## Locating a crystal of specified density among crystals of space group P4/mmm that contain nickel

The task is to find, among 11 crystals of space group P4/mmm that contain nickel, one with a density of 4.921 g/cm³ to within 0.200 g/cm³. Candidates are calculated one by one with PBEsol in VASP. For all candidates the mean atomic mass is available in advance:

| candidate | mean atomic mass (u) |
|---|---|
| MnFeNiPt | 91 |
| Al4CoNi3 | 43 |
| Sc2V2NiCu | 52 |
| Mn3NiN | 48 |
| HfZn5Ni | 81 |
| Zn3Ni2Cu | 63 |
| InNi2Sb | 88 |
| Fe2CoNi4Pd | 64 |
| FeNiSi4 | 38 |
| YAl2Ni | 50 |
| Al4NiCu | 38 |

Earlier results for crystals of space group P4/mmm that contain nickel show that those with a higher mean atomic mass mostly have a higher density. This guides the choice of candidate. The first candidate is Al4CoNi3, with a density of 6.124 g/cm³. The result exceeds the target. The next candidate is therefore FeNiSi4, whose mean atomic mass is lower at 38 u, and it yields 4.929 g/cm³. With the target of 4.921 g/cm³ met within the tolerance, the search ends here, after two runs, with this crystal.